From a set of 14 crystals that contain magnesium, a crystal with a band gap of 1.191 eV (tolerance 0.100 eV) is sought. The calculations are carried out with WC in FLEUR, for one candidate at a time. Relaxation of the crystal structures had been carried out beforehand with r2SCAN.

The table below gives the known mean atomic mass for every candidate.

| candidate | structure | mean atomic mass (u) |
|---|---|---|
| Mg5HgO6 | P4/mmm | 34.8 |
| MgTiN2 | R-3m | 25.0 |
| Mg5CdO6 | P4/mmm | 27.5 |
| MgZnO2 | R3m | 30.4 |
| MgH2 | Pa-3 | 8.8 |
| MgZn2O3 | I-4m2 | 33.8 |
| MgPbSeS | Pmm2 | 85.6 |
| Mg3ZnO4 | P-43m | 25.3 |
| MgCuP | Pnma | 39.6 |
| MgWPb2O6 | Fm-3m | 71.9 |
| MgNi2Te3 | P6_322 | 87.4 |
| Mg4Pd | Ccce | 40.7 |
| MgBe4Au3 | R3 | 81.4 |
| BaMgAl3 | I-4m2 | 48.5 |

Among crystals that contain magnesium, earlier results indicate that a higher mean atomic mass mostly goes with a smaller band gap. The choice of candidates follows this trend. The search begins with BaMgAl3, for which the calculated band gap is 0.000 eV. This lies below the target. With its lower mean atomic mass of 25.0 u, MgTiN2 is calculated next and gives 0.290 eV. With the value too low, MgH2 is chosen next for its lower mean atomic mass of 8.8 u. The calculation returns 2.444 eV. After three runs, the search is closed without a result. The rule used to select candidates, taken together with the values already computed, places the required mean atomic mass between 8.8 u and 25.0 u. No untried candidate lies in this range. Of the crystals examined, MgTiN2 came nearest, with 0.290 eV.